We sought the biaxial strain in its plane at which the ionisation energy of GeSe (single layer) reaches 4.8 eV, within 0.1 eV, using HSEsol calculations in VASP 6.6.1. The structures employed here were taken from earlier relaxations performed with PBEsol. Runs are available at -1.5, 0, +1.5 and +3 % and at no other settings.

Starting at 0 %, we obtain 4.5 eV. This is too low, and since a single run does not indicate which direction to take, a second run was performed at +1.5 %. It gives 4.8 eV. This meets the target within the tolerance, and the search is therefore complete.